I looked for a crystal among 9 crystals of space group Cm that contain arsenic with a longitudinal speed of sound of 3.4 km/s within 0.1 km/s, calculating one candidate at a time with PET-MAD-S 1.6 in UPET.

Below is the mean nearest-neighbour distance of each candidate, taken from earlier calculations.

| candidate | mean nearest-neighbour distance (Å) |
|---|---|
| In4B2As3P3 | 2.22 |
| In3SbAsN | 2.39 |
| In2BAsP2 | 2.21 |
| Al2GaAsN2 | 2.01 |
| In7AsP6 | 2.56 |
| Ga2In4Sb3As3 | 2.61 |
| MgIn2As | 2.76 |
| Mg6SbAs3 | 2.67 |
| Al6Sb3As2P | 2.49 |

In earlier results for crystals of space group Cm that contain arsenic, the longitudinal speed of sound was mostly lower where the mean nearest-neighbour distance was larger. I took this as the guide for the search.

1. For In7AsP6, the first candidate, the result is 4.6 km/s.
2. Since the value is too high, the next choice is MgIn2As, whose mean nearest-neighbour distance is larger at 2.76 Å. The result is 3.3 km/s.

That meets the target of 3.4 km/s, and the search stops after two runs.